Finding the shear strain between [110] and [001] that gives CoSi2 (fluorite) the wanted Fermi velocity

The goal is a Fermi velocity of 9.470 ×10⁵ m/s, within 0.030 ×10⁵ m/s, for CoSi2 (fluorite). The setting to adjust is the shear strain between [110] and [001], and each run uses HSE06 in the unnamed code. Keep in mind that calculations are possible at 0, +2.25, +4.5 and +6.75 % only.

The first run, at 0 %, gives 9.863 ×10⁵ m/s. Since the starting setting was an extreme one and its result came out too high, the search can only move in one direction. Trying +2.25 % gives 9.685 ×10⁵ m/s. Drawing a straight line through the last two results gives an estimate of about +5.0 %. We run at +4.5 %, the nearest available setting, and get 9.453 ×10⁵ m/s. With this, the result is within the tolerance and we stop after three runs.